## How the share of C replaced by Si sets the transverse speed of sound of C (diamond)

At which share of C replaced by Si does the transverse speed of sound of C (diamond) reach 7.539 km/s, within 0.300 km/s? We answer this with WC calculations in SIESTA. The choice is restricted to the settings 0, 12.5, 50, 87.5 and 100 %, since runs are possible at these values only.

We start at 87.5 %, which gives 5.314 km/s.
That falls short of the target, but with one point we cannot say which way to move. A run at 50 % gives 7.711 km/s.
With the result inside the tolerance around the target of 7.539 km/s, the search is complete.